The aim was to find the pressure that brings the basal-plane lattice thermal conductivity at 300 K of BaMg2Sb2 (P-3m1) to 9.3 W/(m K), within 0.1 W/(m K). I calculated it with PBEsol in VASP. Calculations are possible at 0, 1.5, 3 and 4.5 GPa only, and at no other setting.

The first run, at 0 GPa, gives 6.5 W/(m K). The first run was at an extreme setting and gave a value that was too low. Only settings on one side of it remain, so I continued with 1.5 GPa, which gives 7.8 W/(m K). Drawing a straight line through the last two points puts the target at about 3.2 GPa. At 3 GPa, the closest available setting, the result is 8.7 W/(m K). The linear estimate from the last two runs is about 4.0 GPa. I used 4.5 GPa, the nearest setting available, and it gives 9.4 W/(m K). I accepted this value, since it lies within the tolerance, and made no further runs.